Locating the wanted maximum atomic spin moment among films with (10-10) faces

Which of 12 films with (10-10) faces has a maximum atomic spin moment of 1.839 μB, within 0.100 μB? Candidates are calculated one at a time with PBEsol in GPAW. The table lists the density of states near the Fermi level for each candidate, taken from earlier calculations.

```
candidate,crystal structure,film,DOS within 0.2 eV of the Fermi level (states/eV per atom)
Be2Fe(10-10),P6_3/mmc,10.8 Å,0.453
MnFe2(10-10),P-3m1,6.8 Å,1.239
TaCrC2(10-10),R-3m,3.6 Å,0.632
Co2Cu(10-10),P-3m1,8.5 Å,0.867
MnBi(10-10),NiAs type,7.3 Å,0.529
CoRh(10-10),NiAs type,4.5 Å,1.327
Mn3FeTe4(10-10),P-3m1,10.6 Å,0.802
MnZnSe2(10-10),P-3m1,6.5 Å,0.340
Fe2Si(10-10),P-3m1,6.7 Å,0.839
MnInCu4(10-10),P6_3mc,4.2 Å,0.539
NbMnP2(10-10),P-3m1,5.6 Å,0.779
NiPd(10-10),R-3m,3.8 Å,1.746
```

Within films with (10-10) faces, candidates with a higher density of states near the Fermi level have mostly shown a smaller maximum atomic spin moment in earlier results, which directs the selection.

First, NiPd(10-10) is calculated. Its maximum atomic spin moment is 0.940 μB.

To raise the result, CoRh(10-10) is tried, with a lower density of states near the Fermi level of 1.327 states/eV per atom. It gives 1.879 μB.

This crystal is the one sought, and the search ends.